Calculations with PBEsol, performed in VASP 6.6.1 for one candidate at a time, are used to find which of 9 crystals of space group P-4m2 that contain tin has a Debye temperature of 290.6 K to within 9.0 K. The candidates and their mean nearest-neighbour distance, as known from earlier calculations, are given in the table below.

| candidate | mean nearest-neighbour distance (Å) |
|---|---|
| SiSn2Pb | 2.7005 |
| SiSnC2 | 1.9818 |
| ZrHfNi2Sn2 | 2.6184 |
| TiSnC2 | 2.0791 |
| Ge2SnPb | 2.6784 |
| CdSnP2 | 2.5338 |
| Si7Ge8Sn | 2.4170 |
| ZrTiNi2Sn2 | 2.5795 |
| ZrHfSn2O8 | 2.0535 |

For crystals of space group P-4m2 that contain tin, earlier results indicate that the Debye temperature is mostly lower where the mean nearest-neighbour distance is larger. This trend is used to choose the next candidate.

Starting with Ge2SnPb, one obtains a Debye temperature of 201.7 K.

This is too low, so a crystal with a smaller mean nearest-neighbour distance is taken next. The choice is CdSnP2, with a mean nearest-neighbour distance of 2.5338 Å, and it gives 278.8 K.

The value is below the target. A smaller mean nearest-neighbour distance is therefore sought, and Si7Ge8Sn (2.4170 Å) is calculated next, giving 415.4 K.

No untried candidate has a mean nearest-neighbour distance between 2.4170 Å and 2.5338 Å, which is the range indicated by the results so far and by the rule guiding the search. The search is therefore closed after three runs. The closest result was 278.8 K, for CdSnP2.